Search among films with (110) faces for a given electron affinity

Target electron affinity: 3.536 eV, within 0.100 eV. Candidates: 11 films with (110) faces. Calculated one by one, HSE06+D3(BJ), VASP. Before these runs, all structures were relaxed with PBE.

Band gap of the candidates, from earlier calculations:

| candidate | crystal structure | film | band gap (eV) |
|---|---|---|---|
| LuN(110) | rock salt | 10.1 Å | 1.56 |
| InSb(110) | zinc blende | 4.7 Å | 1.68 |
| CuCl(110) | zinc blende | 9.6 Å | 2.70 |
| AlAs(110) | zinc blende | 10.1 Å | 1.46 |
| InAs(110) | zinc blende | 10.9 Å | 1.18 |
| Al5As3P2(110) | – | 10 Å, P at the surface | 1.46 |
| Al5Sb2As3(110) | – | 10 Å, Sb at the surface | 0.89 |
| KBH4(110) | F-43m | 11.9 Å | 6.38 |
| CsCl(110) | rock salt | 22.5 Å | 5.34 |
| SrTe(110) | rock salt | 9.5 Å | 2.51 |
| HgSe(110) | zinc blende | 11.1 Å | 0.95 |

We pick using a trend seen before in films with (110) faces. Those with a larger band gap mostly have a smaller electron affinity. The trend is not assumed beyond films with (110) faces. First candidate: AlAs(110). Electron affinity: 4.351 eV. Too high. Next comes SrTe(110), whose band gap is larger at 2.51 eV. Its result is 2.252 eV. Linear estimate: band gap near 1.87 eV. Nearest remaining candidate is InSb(110), at 1.68 eV. Got 3.528 eV. This is the crystal we were looking for. The search ends.